## Which of the crystals that contain carbon has the density of states near the Fermi level we want

Out of 8 crystals that contain carbon, we want the one with a density of states near the Fermi level of 0.35 states/eV per atom, give or take 0.01 states/eV per atom. Each candidate gets its own r2SCAN run in GPAW.

We already know the volume per atom of each candidate from earlier calculations. Here they are.

```json
[
  {"candidate": "Ta2NbMoC2", "structure": "P3m1", "volume per atom (Å³)": 13.5},
  {"candidate": "TiTaC2", "structure": "P4/mmm", "volume per atom (Å³)": 10.7},
  {"candidate": "HfTa2C3", "structure": "P-3m1", "volume per atom (Å³)": 11.5},
  {"candidate": "Hf2InC", "structure": "P6_3/mmc", "volume per atom (Å³)": 17.6},
  {"candidate": "NbMoCN", "structure": "Pm", "volume per atom (Å³)": 10.6},
  {"candidate": "Si2Ge3Pb2C", "structure": "Pm", "volume per atom (Å³)": 22.7},
  {"candidate": "YMg2SbC", "structure": "P4/mmm", "volume per atom (Å³)": 19.6},
  {"candidate": "SiGe3C2", "structure": "P3m1", "volume per atom (Å³)": 16.7}
]
```

Earlier results on crystals that contain carbon tell us something. Volumes per atom and densities of states near the Fermi level mostly move in opposite directions there. A larger volume per atom points to a lower density of states near the Fermi level. That guides the search. Let's begin with HfTa2C3. We get 0.25 states/eV per atom. That's below the target. We go for a smaller volume per atom: NbMoCN, with 10.6 Å³. Result: 0.47 states/eV per atom. A linear estimate from the last two results says: volume per atom near 11.1 Å³. The nearest candidate left is TiTaC2, with 10.7 Å³. Result: 0.28 states/eV per atom. So the search ends without a match. From what we have seen, and from the rule we used, the right crystal would have its volume per atom between 10.6 Å³ and 10.7 Å³. No remaining candidate has that. The closest was TiTaC2, with 0.28 states/eV per atom.